This page records a search among 13 crystals of space group R3m that contain nitrogen for a transverse speed of sound of 2.7 km/s (tolerance 0.1 km/s). Each candidate was calculated individually with PET-OMAD-S as implemented in UPET 0.3.1.

Earlier calculations provide the volume per atom for every candidate, as given in the following table.

| candidate | volume per atom (Å³) |
|---|---|
| Nb3VC2N2 | 10.3 |
| Y2Sc2AlN5 | 11.8 |
| Y2Sc2InN5 | 12.7 |
| B5P3N2 | 9.3 |
| ScVNO | 9.7 |
| InBPN | 13.7 |
| Y2Sc2GaN5 | 12.0 |
| In5As3N2 | 22.7 |
| LiCSN | 20.2 |
| ZrHf2N4 | 13.1 |
| Hf3Ta2Nb2N7 | 10.8 |
| ScInN2 | 14.8 |
| Y2ScInN4 | 13.0 |

The selection is guided by earlier results for crystals of space group R3m that contain nitrogen: in these, a larger volume per atom mostly goes with a lower transverse speed of sound.

The first candidate is Y2Sc2AlN5, whose transverse speed of sound comes out as 4.9 km/s.

The value lies above the target. LiCSN, whose volume per atom is larger at 20.2 Å³, is therefore calculated next and gives 2.4 km/s.

As the result falls short of the target, the search moves to a smaller volume per atom. The next candidate, InBPN (13.7 Å³), yields 3.5 km/s.

To lower the result, a candidate with a larger volume per atom is needed. ScInN2, at 14.8 Å³, gives 2.9 km/s.

The search ends here without a match. Going by the results so far and the rule that guided the search, the wanted crystal should have a volume per atom between 14.8 Å³ and 20.2 Å³, but none of the untried candidates falls in that range. The closest result was that of ScInN2, at 2.9 km/s.